The task here is to find, among 9 crystals of space group P2, a crystal whose formation energy is -1.300 eV/atom within 0.100 eV/atom. Each candidate is calculated in turn with PBE in the unnamed plane-wave code. The table below lists the mean nearest-neighbour distance of each candidate, as known from earlier calculations.

| candidate | mean nearest-neighbour distance (Å) |
|---|---|
| GeBiSbTe4 | 2.887 |
| ZrHfTi2S8 | 2.393 |
| GeSnO4 | 1.825 |
| GeSnBi2Sb2Te8 | 2.937 |
| TaNbVSi6 | 2.534 |
| LuScTaNbO8 | 1.969 |
| GeSnBi2Sb2Se8 | 2.747 |
| GeSnBi2Sb2S8 | 2.626 |
| Hf2TiSnO8 | 2.019 |

To guide the choice, we rely on earlier results for crystals of space group P2: in these, a larger mean nearest-neighbour distance is mostly found together with a higher formation energy. Our first calculation is for Hf2TiSnO8, and the result is -2.859 eV/atom. Too low. Following the rule of thumb, we move to a larger mean nearest-neighbour distance and calculate TaNbVSi6 (2.534 Å), which gives -0.490 eV/atom. Drawing a straight line through the last two results, we expect the target near a mean nearest-neighbour distance of 2.358 Å. The closest remaining candidate is ZrHfTi2S8 (2.393 Å), which yields -1.313 eV/atom. With this value inside the tolerance, the search is complete after three runs, and this crystal is the one sought.